### Finding the share of Ni replaced by Cu that gives Co3Ni5 (P2/m) the wanted lattice parameter a

At which share of Ni replaced by Cu does the lattice parameter a of Co3Ni5 (P2/m) reach 5.0407 Å, within 0.0050 Å? I ran SevenNet-l3i5 calculations in SevenNet to find out. For this check, the available settings are 0, 20, 60, 80 and 100 %, so the answer has to come from one of those.

Starting point 20 %, result 4.9948 Å. That's too low, and one run doesn't show which way to go, so the next is at 60 %. It gives 5.0264 Å.

A linear estimate gives about 78 %. The closest available setting is 80 %, with 5.0379 Å. This one is inside the tolerance, and the search ends with three runs.